The target is a transverse strain of −0.107 % for BaTi2PbO6 (Amm2), with a tolerance of 0.020 %. The setting varied is strain along [001] under uniaxial stress, and each point is calculated with PBEsol in VASP. Only -1.6, -0.8, +0.8 and +1.6 % can be used as settings for the runs.

We start at +1.6 % and obtain −0.213 %. The current value is too low. It is known that a crystal that is stretched in one direction usually shrinks across it. Accordingly, −0.8 % comes next and yields 0.122 %.

A straight line through the last two results puts the target near +0.84 %. We run the nearest available setting, +0.8 %, and get −0.110 %. That matches the target of −0.107 % within the tolerance, and the search stops here.

All runs described above are listed below in the order they were made.

```
strain (%)	transverse strain (%)
1.6	-0.213
-0.8	0.122
0.8	-0.110
```